## Setting the mean nearest-neighbour distance of AlCl3 (C2/m) by means of the biaxial strain in the (001) plane

This section determines the biaxial strain in the (001) plane at which AlCl3 (C2/m) has a mean nearest-neighbour distance of 2.3226 Å, to within 0.0010 Å, using PBEsol+D3 calculations in GPAW 26.7.0. Only a fixed set of settings could be run, namely -2, -1, 0, +1 and +2 %.

My first calculation was made at 0 % and gave 2.3185 Å. It is known that stretching a crystal usually moves its atoms apart. Because the current value was too low, this pointed to +1 % as the next setting, and the run there gave 2.3253 Å. The search ended without a match. The target of 2.3226 Å falls between the results for the neighbouring settings 0 % and +1 %, but both lie outside the tolerance. I report +1 % as the closest, at 2.3253 Å, and linear interpolation places the target near +0.6 %.